Selection among crystals that contain phosphorus of a crystal with a prescribed effective electron mass

Among 9 crystals that contain phosphorus, a crystal is sought whose effective electron mass is 0.325 mₑ, to within 0.020 mₑ. For this purpose the effective electron mass is calculated candidate by candidate with PBE using Quantum ESPRESSO 7.5. For each candidate, the band gap has already been calculated. The values are given below.

```
candidate,structure,band gap (eV)
Ga5As4P,I-4,0.42
InB2P3,R3,0.50
GaB2PN2,P3m1,0.79
Al7As5P2,R3m,1.42
LiZnP2HO7,P-1,4.58
Ga2InAsP2,I-4m2,0.52
BaZnPF,P4/nmm,0.44
Al5As3P2,R3m,1.40
Ba3AlPO7,P6_3mc,3.38
```

The selection makes use of the observation, from earlier results for crystals that contain phosphorus, that a larger band gap is mostly accompanied by a larger effective electron mass. As the first candidate, BaZnPF is taken. Its effective electron mass comes out as 0.240 mₑ. This result is too low, so a crystal with a larger band gap is taken next: Al5As3P2, with a band gap of 1.40 eV. It gives 0.331 mₑ. This crystal meets the target of 0.325 mₑ within the tolerance and is thus the one that was sought. The search required two runs.